Sought: the biaxial strain in the (0001) plane at which NbW4MoC6 (P-6m2) has a mean nearest-neighbour distance of 2.177 Å, within 0.001 Å. Calculated with PET-MAD-S 1.6 in UPET 0.3.1. Calculations can be run at -3, -2, -1 and 0 % only.

The first run, at 0 %, gives 2.202 Å. So far the result is too high, and because stretching a crystal usually moves its atoms apart, the search moves to -2 %: 2.185 Å. The last two runs, joined by a straight line, put the target at about -2.9 %. The run at -3 %, nearest available, gives 2.177 Å. That is close enough to the target, so the search stops here.